Using PBE in VASP 6.6.1, we look for the share of Si replaced by In at which HfTi3Si8 (Amm2) reaches a distance to the site's neighbours of 2.915 Å, allowing a deviation of 0.005 Å. The calculations can only be run at the following settings: 0, 4.17, 6.25 and 12.5 %.

We start at 0 % and obtain 2.807 Å. Since the first run, made at the end of the range, gave a value that was too low, every setting that could raise it lies on the same side. We take 4.17 % next and find 2.867 Å.

From a straight line through the two latest points, the target should lie near 7.5 %. The closest setting available, 6.25 %, yields 2.878 Å. A linear estimate based on the last two runs places the target at roughly 13.2 %. At 12.5 %, the closest setting we can use, the result is 2.912 Å. This agrees with the target within the tolerance, which concludes the search.

All of the runs discussed so far are collected in the following table in the order they were carried out.

| share replaced (%) | mean distance to neighbours (Å) |
|---|---|
| 0 | 2.807 |
| 4.17 | 2.867 |
| 6.25 | 2.878 |
| 12.5 | 2.912 |